**A crystal with a prescribed minimum direct gap from among crystals that contain hydrogen**

The question here is which of 8 crystals that contain hydrogen has a minimum direct gap of 2.141 eV, to within 0.200 eV. I calculated the minimum direct gap of the candidates one after another with r2SCAN+rVV10, using VASP. For the geometries, I used structures relaxed beforehand with a different method, rev-vdW-DF2.

For all candidates the mean atomic mass is available beforehand. I list it in the following table.

```
candidate,mean atomic mass (u)
MgAl2H8 (P-3m1),7.85
MgIn2H8 (P-3m1),23.82
MgB2H8 (P-3m1),4.91
NaBiHN (R3m),61.75
MgGa2H8 (P-3m1),15.62
AgBiHN (R3m),82.97
CuBiHN (R3m),71.89
BeCdH2F2 (Cmmm),26.91
```

I chose candidates using a trend seen in earlier results for crystals that contain hydrogen: those with a higher mean atomic mass mostly have a smaller minimum direct gap.

1. The search opened with CuBiHN, which yielded 0.469 eV.
2. That is too low. Moving to a lower mean atomic mass, I calculated BeCdH2F2, whose mean atomic mass is 26.91 u, and found 3.720 eV.
3. The value exceeds the target. I therefore chose a candidate with a higher mean atomic mass, namely NaBiHN (61.75 u), and obtained 2.162 eV.

I find that NaBiHN satisfies the target with 2.162 eV, reached after three runs in total.